**Searching among crystals that contain indium for a chosen maximum zone-centre phonon frequency without LO shift**

Using SIESTA with vdW-DF-cx, we calculate the maximum zone-centre phonon frequency without LO shift of 14 crystals that contain indium one at a time, until one reaches 537.1 cm⁻¹ within 20.0 cm⁻¹.

For reference, we list the mean nearest-neighbour distance of each candidate. These values come from earlier calculations.

```json
[
  {"candidate": "InN", "structure": "wurtzite", "mean nearest-neighbour distance (Å)": 2.1829},
  {"candidate": "Ti3InN", "structure": "Pm-3m", "mean nearest-neighbour distance (Å)": 2.2577},
  {"candidate": "InS", "structure": "P6_3/mmc", "mean nearest-neighbour distance (Å)": 2.5537},
  {"candidate": "InAs", "structure": "zinc blende", "mean nearest-neighbour distance (Å)": 2.6635},
  {"candidate": "InB3Sb4", "structure": "P-43m", "mean nearest-neighbour distance (Å)": 2.4101},
  {"candidate": "InSnTe2", "structure": "P4/mmm", "mean nearest-neighbour distance (Å)": 3.1523},
  {"candidate": "ZrIn", "structure": "CsCl type", "mean nearest-neighbour distance (Å)": 3.0505},
  {"candidate": "Li2InNi", "structure": "F-43m", "mean nearest-neighbour distance (Å)": 2.6844},
  {"candidate": "ScInSiS", "structure": "P3m1", "mean nearest-neighbour distance (Å)": 2.5758},
  {"candidate": "In2SbAs", "structure": "P-4m2", "mean nearest-neighbour distance (Å)": 2.7245},
  {"candidate": "GaInCu2O4", "structure": "P-3m1", "mean nearest-neighbour distance (Å)": 1.9159},
  {"candidate": "AlIn2P3", "structure": "P-3m1", "mean nearest-neighbour distance (Å)": 2.6576},
  {"candidate": "InCuSe2", "structure": "P3m1", "mean nearest-neighbour distance (Å)": 2.4930},
  {"candidate": "InWO4", "structure": "Cmmm", "mean nearest-neighbour distance (Å)": 1.9901}
]
```

The choice is guided by what earlier results show for crystals that contain indium. Within this group, a larger mean nearest-neighbour distance mostly comes with a lower maximum zone-centre phonon frequency without LO shift. Our starting candidate is In2SbAs. Its maximum zone-centre phonon frequency without LO shift turns out to be 200.2 cm⁻¹. Since the value is too low, the next candidate should have a smaller mean nearest-neighbour distance. We take InN, with 2.1829 Å, which gives 538.4 cm⁻¹. With this, the target of 537.1 cm⁻¹ is met, and the search among the crystals ends.